Tuning the density of Si6GeSn (Cm) through the biaxial strain in the (010) plane

At which biaxial strain in the (010) plane does the density of Si6GeSn (Cm) come to 3.35 g/cm³, within 0.01 g/cm³? Calculations with PBE in GPAW answer this. At present, the runs are limited to -0.8, 0, +0.8 and +1.6 %.

At 0 %, the starting run gives 3.31 g/cm³. So far the result is too low, and stretching a crystal usually lowers its density. This points to -0.8 % as the next setting. It gives 3.35 g/cm³. This is within the tolerance, so the search ends here.